Finding the biaxial strain in the (001) plane that gives Ta2NbVS8 (Pmmm) a target mean nearest-neighbour distance

The aim is to find the biaxial strain in the (001) plane at which Ta2NbVS8 (Pmmm) has a mean nearest-neighbour distance of 2.3990 Å (tolerance 0.0020 Å). Calculations were run with PET-OMat-S in UPET. The available settings are limited to -3, -2, -1 and 0 %.

Starting at 0 %, the value obtained is 2.4103 Å.

The current value is too high, and stretching a crystal usually moves its atoms apart. The search therefore continued with -2 %, which produced 2.3866 Å.

From a linear estimate the target should lie at roughly -1.0 %. The run is made at -1 %, the closest available setting, and returns 2.3996 Å.

The value is accepted, being within the tolerance, and the search ends.